The aim here is a mean nearest-neighbour distance of 2.305 Å for Ni3PtSi3Ge (Pm), to within 0.001 Å, by adjusting the pressure. Each trial is a calculation with PBEsol in VASP. It helps to keep in mind that the calculations cover just 0, 2, 4 and 8 GPa, and nothing beyond these settings.

The first run, at 0 GPa, gives 2.318 Å. With the current result too high, physics offers a clear hint: pressure usually brings the atoms closer together. Following that hint, the search moves to 2 GPa, which gives 2.311 Å. A straight line through the last two runs reaches the target at about 3.7 GPa. The nearest available setting is 4 GPa, which gives 2.305 Å. With this, the target of 2.305 Å is met within the tolerance, and no further runs are needed.